Finding the share of S replaced by Te that gives W2MoSe2S4 (single layer) a chosen lattice parameter a

The question now is at which share of S replaced by Te the lattice parameter a of W2MoSe2S4 (single layer) reaches 3.273 Å, to within 0.010 Å. I answer it with PET-MAD-S 1.6+D3(BJ) calculations in UPET. For this question I work with the settings 0, 25, 50, 75 and 100 % only, because those are the ones at which a run can be done.

To start, I take 0 % and get 3.232 Å. My first run used a setting at one end of the range, and the value came out too low. That leaves settings on one side only, so I try 25 % next, which gives 3.269 Å. That meets the target 3.273 Å within the tolerance, and I stop.